# The strain along [100] under uniaxial stress required for a chosen band gap in GeSnSe2 (Pmn2_1)

In this exercise, the strain along [100] under uniaxial stress is varied until the band gap of GeSnSe2 (Pmn2_1) equals 0.76 eV within 0.01 eV. The values are calculated with G0W0@PBEsol using VASP 6.6.1. The structures on which these results rest had been relaxed with r2SCAN+rVV10 beforehand. The search is restricted to the settings at which runs can be performed, namely -0.5, 0, +0.5 and +1 %.

A first calculation at 0 % gives a value of 0.79 eV. This value is too high. One run alone cannot show which way to go, so we next calculate at +0.5 %, with the result 0.82 eV. A straight line through the last two runs reaches the target at about -0.50 %. The nearest available setting is -0.5 %, which gives 0.76 eV. The result is within the tolerance, so the target of 0.76 eV is met and no further runs are needed.